Finding the strain along [100] under uniaxial stress that gives NbAl2Ni9 (P4/mmm) a wanted transverse strain

Here we search for the strain along [100] under uniaxial stress that gives NbAl2Ni9 (P4/mmm) a transverse strain of -0.52 %, within 0.05 %, using PBEsol in VASP. Keep in mind that runs can be done at -1.5, -0.75, +0.75 and +1.5 % and nowhere in between.

We start at -1.5 % and get 0.57 %. So far the result is too high. We know that a crystal that is stretched in one direction usually shrinks across it, so we move to -0.75 % and get 0.28 %.

From the last two runs, a linear estimate puts the target at about +1.32 %. At +1.5 %, the nearest available setting, the result is -0.51 %. That is close enough to -0.52 %, so we stop.